Candidates from a set of 12 crystals of three elements are calculated in turn, with r2SCAN in VASP, until one has an effective electron mass within 0.020 mₑ of 0.176 mₑ.

The table lists the minimum direct gap of each candidate, taken from earlier calculations.

| candidate | structure | minimum direct gap (eV) |
|---|---|---|
| Si4Ge5Sn | Cm | 0.80 |
| Ca3GeSe4 | Pmmm | 1.62 |
| YCuS2 | P-4m2 | 1.94 |
| Ga7As6P | R3m | 1.07 |
| ScAuTe2 | R-3m | 1.02 |
| Li2W2O7 | P-1 | 4.00 |
| GaBN2 | P-4m2 | 3.94 |
| CaClF | P4/nmm | 6.30 |
| ZnCdSe2 | P-4m2 | 1.29 |
| Ga2InN3 | R3 | 1.19 |
| B6PN5 | Cm | 2.40 |
| HfSi3C4 | Amm2 | 1.95 |

For crystals of three elements, earlier results indicate that the effective electron mass is mostly larger where the minimum direct gap is larger. This serves as a guide.

The calculation for HfSi3C4, the first candidate, yields 0.414 mₑ.

A value above the target calls for a smaller minimum direct gap. The choice is Ca3GeSe4, whose minimum direct gap is 1.62 eV, and its result is 0.168 mₑ.

The search is complete. This crystal is the one that was looked for.